Setting the pressure for a target mean nearest-neighbour distance in GeSn3C2 (P3m1)

At which pressure does the mean nearest-neighbour distance of GeSn3C2 (P3m1) reach 2.29 Å, to within 0.01 Å? Calculations with PET-OMAD-S in UPET answer the question. The available runs cover 0, 4, 8 and 12 GPa and nothing in between.

The search opens at 8 GPa, where the result is 2.27 Å. It is known that pressure usually brings the atoms closer together. With the current value too low, the search moves to 0 GPa and obtains 2.32 Å. A straight line through the last two runs reaches the target at about 4.8 GPa. The nearest available setting is 4 GPa, which gives 2.29 Å. This lies close enough to the target to end the search.